At what share of Ga replaced by Al is the transverse speed of sound of Ga6In2As5N3 (Pm) equal to 3.155 km/s, within 0.020 km/s? We settle this with PET-MAD-S 1.6 calculations in UPET. Only the settings 33.3, 66.7, 83.3 and 100 % can actually be computed here.

The first run, at 100 %, gives 3.272 km/s. We started at the edge of the range and landed too high. From here the search can only go one way, so we try 83.3 %. This gives 3.160 km/s. That meets the target, so we stop after two runs.